Picking one of the crystals that contain arsenic by its density

The goal is a density of 9.593 g/cm³, within 0.200 g/cm³. The candidates are 10 crystals that contain arsenic. We compute them one by one using PBE+D3(BJ) in GPAW.

Before any run, we have the mean atomic mass of each candidate. It is listed below.

| candidate | mean atomic mass (u) |
|---|---|
| GaAs (NiAs type) | 72.32 |
| TaInAs2Cl2 (Pm) | 86.09 |
| AlB5As6 (P-62m) | 44.21 |
| ScVAs2Cl2 (Pm) | 52.77 |
| Ga3AlAs4 (P3m1) | 66.98 |
| PdAs2 (I4/mmm) | 85.42 |
| GaInAs2 (R3m) | 83.60 |
| Al3Sb2As (Imm2) | 66.56 |
| Al2SbAs (P-4m2) | 62.66 |
| WAsBr (P3m1) | 112.89 |

We can lean on earlier results for crystals that contain arsenic. In those, the density is mostly higher where the mean atomic mass is higher. So we pick candidates with that in mind.

The search begins with GaInAs2. Its density is 5.388 g/cm³. The result is too low, so the next mean atomic mass should be higher. WAsBr has 112.89 u. It gives 9.646 g/cm³. This is close enough to 9.593 g/cm³. So this crystal is the one we wanted.